**Crystals of three elements: screening by band gap**

Goal: find, among 10 crystals of three elements, a crystal whose band gap is 2.39 eV within 0.10 eV. Calculations use revPBE in SIESTA, one candidate at a time. Formation energies for each candidate, from earlier calculations:

| candidate | structure | formation energy (eV/atom) |
|---|---|---|
| TaGaO4 | Cmc2_1 | -2.23 |
| ZrHfO4 | P-4m2 | -3.33 |
| AlGa5Sb6 | Cm | -0.19 |
| GaAlN2 | P3m1 | -0.93 |
| Zn5Te4Se | C2/m | -0.24 |
| ScAlN2 | P3m1 | -1.53 |
| CaCuPt4 | Cmmm | -0.49 |
| Ni4RuSi10 | R-3m | -0.29 |
| Mg4ZnO5 | I4/m | -2.38 |
| VMoO5 | I4mm | -1.92 |

Within crystals of three elements, earlier results mostly pair a higher formation energy with a smaller band gap. The selection follows this.

The search starts with VMoO5, whose band gap comes out at 0.00 eV. Below target, so the next pick is ZrHfO4, whose formation energy, -3.33 eV/atom, is lower. Result: 4.18 eV. The linear estimate from the last two results is a formation energy of about -2.73 eV/atom. Of the crystals left, Mg4ZnO5, at -2.38 eV/atom, is nearest, and it gives 3.07 eV. Too high. Next is TaGaO4, which has a higher formation energy (-2.23 eV/atom), giving 2.37 eV. Close enough to 2.39 eV. This crystal is the one, found after four runs.